The question is at which strain along [0001] under uniaxial stress the mean nearest-neighbour distance of Si3GeO8 (P3) reaches 1.6203 Å, within 0.0006 Å. We answer it with PBEsol calculations in Quantum ESPRESSO. For this question, the choice is limited to -1.6, -0.8, 0, +0.8 and +1.6 %, since those are the only settings at which runs are possible.

Starting at 0 %, we obtain 1.6258 Å.

At this point the result is too high. It is known that stretching a crystal usually moves its atoms apart. Following that, the next run uses -1.6 %, and the value there is 1.6200 Å.

That meets the target within the tolerance, which ends the search after two runs.